The aim is to find the strain along [010] under uniaxial stress at which the band gap of TaNbO5 (C2/m) equals 2.00 eV, within a tolerance of 0.02 eV. The calculations use PBE in VASP 6.6.1. The set of settings at which calculations were possible is limited to -2, -1, 0, +1 and +2 %.

The first calculation, at +1 %, gives 1.79 eV.

This value is too low. Since a single run does not indicate in which direction to proceed, a second calculation is made at 0 %, which yields 1.82 eV.

The direction was correct but the step too small. A further run at -1 % yields 2.01 eV.

Since this agrees with the target of 2.00 eV to within the tolerance, the search concludes after three runs.

Interpolating between the calculated points, a value of exactly 2.00 eV would correspond to roughly -0.95 %.